We look for a crystal with a minimum direct gap of 3.4 eV, give or take 0.1 eV, among 14 crystals of space group R3m. Each candidate is calculated in turn with HSE06@PBE in GPAW 26.7.0. We took the structures as relaxed with r2SCAN and did not relax them again.

For every candidate we already know the mean atomic mass, as listed below.

| candidate | mean atomic mass (u) |
|---|---|
| Ca2TeSe | 72 |
| SrZrO2 | 53 |
| CsGeCl3 | 62 |
| BeCd3SeS3 | 65 |
| AlBiO3 | 57 |
| CsGeI3 | 117 |
| Al2AsP | 40 |
| WSiSn2O8 | 48 |
| Zn2TeSe | 84 |
| RbBrO3 | 43 |
| B2PN | 17 |
| CdHgS2 | 94 |
| Zn4CdTe4Se | 96 |
| InAlSb2 | 96 |

In crystals of space group R3m, as earlier results show, the minimum direct gap mostly decreases as the mean atomic mass becomes higher. This served as our guide in the search.

The search begins with RbBrO3. Its minimum direct gap is 5.2 eV.

Since the value is too high, the next choice is Zn2TeSe, with a higher mean atomic mass of 84 u. Its result is 1.4 eV.

The next candidate is chosen with a straight line through the last two results, which meets the target at a mean atomic mass of about 62 u. This is closest to CsGeCl3 (62 u), which gives 2.7 eV.

A straight-line estimate through the latest two results gives a mean atomic mass of about 50 u. Of the candidates not yet calculated, WSiSn2O8 lies nearest, at 48 u, and yields 3.4 eV.

This is the crystal we were looking for, so the search ends here.